We looked for a Debye temperature of 378.8 K, within 10.0 K, among 11 crystals of space group P3m1. One candidate at a time was calculated with PET-OMat-S in UPET 0.3.1.

Previous calculations give the mean nearest-neighbour distance of all candidates. They are summarised in the table that follows.

| candidate | mean nearest-neighbour distance (Å) |
|---|---|
| HfMoSi2C4 | 1.9507 |
| MgCd7Se8 | 2.6695 |
| Al3BiSbAs | 2.6108 |
| InAgSn | 2.9835 |
| TiCrN | 1.9983 |
| Co3Ni4Ge4 | 2.3669 |
| MgHgSe2 | 2.6360 |
| ScAlAs2 | 2.5243 |
| Hg4TeSeS2 | 2.6476 |
| GaAlAs2 | 2.4837 |
| In2Cu2Au | 2.6334 |

Earlier results for crystals of space group P3m1 show that those with a larger mean nearest-neighbour distance mostly have a lower Debye temperature. This trend guides the choice of candidates.

The first calculation, for In2Cu2Au, gave 197.8 K. To raise the result, the next candidate needed a smaller mean nearest-neighbour distance. Co3Ni4Ge4, with 2.3669 Å, gave 349.2 K. The value was too low. The next candidate, TiCrN, has a smaller mean nearest-neighbour distance of 1.9983 Å, and it gave 585.9 K. The search ended without a match. Given the results so far and the rule that guided the search, the wanted crystal should have a mean nearest-neighbour distance between 1.9983 Å and 2.3669 Å. None of the untried candidates falls within this interval. The closest result was that of Co3Ni4Ge4, at 349.2 K.